**Determination of the thickness of a film with (10-10) faces at which GaAs (wurtzite) attains a specified ionisation energy**

For GaAs (wurtzite), the thickness of a film with (10-10) faces is to be found at which the ionisation energy equals 5.14 eV within 0.01 eV. Runs are made with r2SCAN in GPAW. Calculations are available only at the settings 3.4, 6.9, 10.3 and 13.7 Å.

The initial run is carried out at 3.4 Å and gives 5.57 eV.

The first run was made at an extreme of the available settings, and the value obtained was too high. Only the settings on one side therefore remain, and 10.3 Å is taken next. It gives 5.17 eV.

The last step went in the right direction but not far enough, so 13.7 Å is tried next. It gives 5.14 eV.

The result agrees with the target, 5.14 eV, to within the tolerance. The search is therefore stopped.